Finding the biaxial strain in the (0001) plane that gives Ti8C5 (R-3m) a target mean nearest-neighbour distance

At which biaxial strain in the (0001) plane does the mean nearest-neighbour distance of Ti8C5 (R-3m) come to 2.124 Å, within 0.001 Å? Calculations with r2SCAN in the unnamed plane-wave code answer the question. For this question, the data set offers runs at 0, +0.5, +1 and +1.5 % and nowhere else.

Starting at 0 %, the calculation gives 2.111 Å.

The current value is too low, and stretching a crystal usually moves its atoms apart. The search therefore continues with +1 %, where it finds 2.120 Å.

From a linear estimate through the last two points, the target lies near +1.44 %. We take +1.5 %, the nearest setting, and get 2.124 Å.

The result is close enough to the target, and no further run is needed.